Finding the share of O replaced by S at which Ag2O (Pn-3m) reaches a wanted lattice parameter a

Using SIESTA 5.4.2 with LDA, we search for the share of O replaced by S at which the lattice parameter a of Ag2O (Pn-3m) equals 5.31 Å, allowing 0.03 Å. Runs can be performed at 0, 25, 50, 75 and 100 %, but not at any intermediate setting.

The first calculation, at 0 %, yields 4.66 Å. The first run used an end setting of the range and gave a value that is too low, so only settings on one side remain. We therefore continue with 25 %, which gives 4.82 Å. Not far enough yet. Continuing to 50 % gives 4.96 Å.

We moved in the right direction but fell short, and try 75 % next. It gives 5.14 Å. Drawing a straight line through the latest two points puts the target near 99 %. At 100 %, the closest setting, the result is 5.29 Å. This matches the target of 5.31 Å within the tolerance, so the search ends.